Finding the pressure that gives ScInSi2O7 (C2) a chosen minimum direct gap

The aim here is to find the pressure at which the minimum direct gap of ScInSi2O7 (C2) reaches 3.773 eV, to within 0.020 eV. This was done with calculations using optB88-vdW in VASP. The crystal structures had already been relaxed with PBEsol before these calculations were done. Because the available runs cover just 0, 3, 6 and 12 GPa, the question can only be answered to the resolution of these settings.

The first run, at 0 GPa, gives 3.664 eV.

The first run used the setting at one end of the available range, and the value it gave was too low. This meant that only the settings on one side of it were left to try, so the next run used 3 GPa, which gave 3.765 eV. The result is within the tolerance of the target, so the search finished after two runs.